Target: a band gap of 2.937 eV for SiC (P6_3mc), within 0.020 eV. Setting varied: biaxial strain in the (0001) plane. Each run is calculated with G0W0@PBE in VASP. A prior relaxation with PBEsol provided the crystal structures for these calculations. The set of permitted settings is limited to -3.6, -2.4, -1.2 and 0 %.

Starting at -1.2 %, the run returns 3.035 eV. With one result too high and no direction known, the next run goes to 0 %. It gives 3.121 eV.

The linear estimate from the last two runs is about -2.6 %. The run at -2.4 %, the closest available setting, gives 2.925 eV. This value is close enough to the target, and the search stops here.